We search for the pressure that gives ZrTiSn2O6 (P4/mmm) a lattice parameter c of 7.84 Å within 0.01 Å. The lattice parameter c is calculated with PET-OMAD-S in UPET. Only the settings 0, 4, 8 and 12 GPa are available for calculation.

At 4 GPa, the first run yields 7.92 Å. The search has so far given a value that is too high. We used the fact that pressure usually shortens the lattice parameters to choose the next setting. That setting is 8 GPa. The result is 7.87 Å. Drawing a straight line through the last two runs gives about 10.4 GPa. At 12 GPa, the nearest available setting, the result is 7.82 Å. The search stops at the neighbouring settings 8 GPa and 12 GPa. The target of 7.84 Å lies between the two results. Neither of them is within the tolerance. We report 12 GPa as the closest, with 7.82 Å. A straight-line estimate between the two gives about 10.4 GPa.